The question is which of 12 crystals that contain germanium has a minimum direct gap of 0.672 eV, within 0.060 eV. I calculated the minimum direct gap with PBE in VASP 6.6.1, one candidate at a time. From earlier calculations we already know the volume per atom of every candidate:

| candidate | volume per atom (Å³) |
|---|---|
| HfSi4GeN8 (Pm) | 12.0 |
| Ba6GeTeN2 (P-6m2) | 33.9 |
| Cs2GePbBr6 (P4/mmm) | 39.5 |
| Si5Ge (P2/m) | 20.9 |
| Zr3Ge3N8 (Imm2) | 12.5 |
| Hf2PdPtSiGe (Pmm2) | 19.1 |
| Hf3GeO8 (Pmm2) | 11.2 |
| ZrTi2GeO8 (P-1) | 11.0 |
| Si2GeSnO8 (Cmm2) | 9.5 |
| Ge5SnN8 (R-3m) | 10.8 |
| GeSnN2 (P2_1/c) | 17.1 |
| Zr2HfGeS8 (P-42m) | 20.0 |

What helps here is that, in earlier results for crystals that contain germanium, a larger volume per atom has mostly come with a smaller minimum direct gap. So the volume per atom can guide which one to check. The first calculation is for GeSnN2. It gives 1.568 eV. Too high. Moving to a larger volume per atom, the next candidate is Ba6GeTeN2 (33.9 Å³), which gives 0.392 eV. That's below the target. Next is Si5Ge, whose volume per atom is smaller at 20.9 Å³, and it gives 0.674 eV. This one meets the target of 0.672 eV, so the search ends here after three runs.